At what biaxial strain in the (001) plane does TiAl2 (Cmmm) reach a mean nearest-neighbour distance of 2.710 Å, within 0.004 Å? I addressed this with a series of r2SCAN calculations in the unnamed plane-wave code. Calculations can be carried out only at the following settings: -3.6, -2.4, -1.2 and 0 %.

My first run used −1.2 % and gave a value of 2.698 Å. Given that stretching a crystal usually moves its atoms apart, and that the value so far was too low, the appropriate next setting was 0 %. At this setting I found 2.720 Å. Neither −1.2 % nor 0 % brought the result within the tolerance, although these adjacent settings bracket the target of 2.710 Å. The best of the two is 0 %, at 2.720 Å. By linear interpolation, the target would be met at approximately −0.5 %.